Target: a density of states near the Fermi level of 0.526 states/eV per atom, within 0.020 states/eV per atom. Candidates: 15 crystals that contain titanium. Method: r2SCAN in VASP, one candidate per run. The table lists the volume per atom of each candidate, taken from earlier calculations.

<table>
<tr><th>candidate</th><th>structure</th><th>volume per atom (Å³)</th></tr>
<tr><td>TiWGe</td><td>P-62m</td><td>15.71</td></tr>
<tr><td>TiPdGe</td><td>P4/nmm</td><td>15.94</td></tr>
<tr><td>TiRuCN</td><td>P6_3mc</td><td>10.66</td></tr>
<tr><td>TiZnH6</td><td>R-3m</td><td>6.44</td></tr>
<tr><td>Sc2TiAlO6</td><td>P4/mmm</td><td>10.29</td></tr>
<tr><td>TiMo7</td><td>C2/m</td><td>15.65</td></tr>
<tr><td>TiCoSi4</td><td>Amm2</td><td>12.87</td></tr>
<tr><td>TiTa2C3</td><td>P-3m1</td><td>10.84</td></tr>
<tr><td>TiAl</td><td>P2/m</td><td>16.15</td></tr>
<tr><td>Ti2VCrC4</td><td>C2/m</td><td>9.33</td></tr>
<tr><td>TiTaAl4</td><td>Amm2</td><td>15.77</td></tr>
<tr><td>TiNbSiC</td><td>R3m</td><td>13.59</td></tr>
<tr><td>Ti5CN4</td><td>R-3m</td><td>9.65</td></tr>
<tr><td>Ti3MoSi4</td><td>Pmmm</td><td>14.40</td></tr>
<tr><td>TiTaNbC3</td><td>P3m1</td><td>10.88</td></tr>
</table>

The choice follows a trend from earlier results for crystals that contain titanium: where the volume per atom is larger, the density of states near the Fermi level is mostly higher.

We start with TiWGe. It gives 0.765 states/eV per atom.

Since the value is too high, we try TiTaNbC3. Its volume per atom of 10.88 Å³ is smaller. The result is 0.313 states/eV per atom.

Linear estimate: a volume per atom of about 13.16 Å³. Nearest remaining candidate: TiCoSi4, at 12.87 Å³. Result: 0.535 states/eV per atom.

This crystal is the one sought, and the search stops.